I tried to determine the biaxial strain in the (0001) plane at which Ga2O3 (R-3c) reaches a volume per atom of 10.02 Å³, allowing a deviation of 0.03 Å³. All runs were done with PBEsol in the unnamed plane-wave code. My calculations are limited to the settings -2.4, -1.2, 0, +1.2 and +2.4 %.

My first run, at 0 %, gave 9.71 Å³. The value so far was too low. Since stretching a crystal usually gives it more volume, I moved to +2.4 %, which gave 10.00 Å³. Since this lies within the tolerance, I took it as the final result and stopped.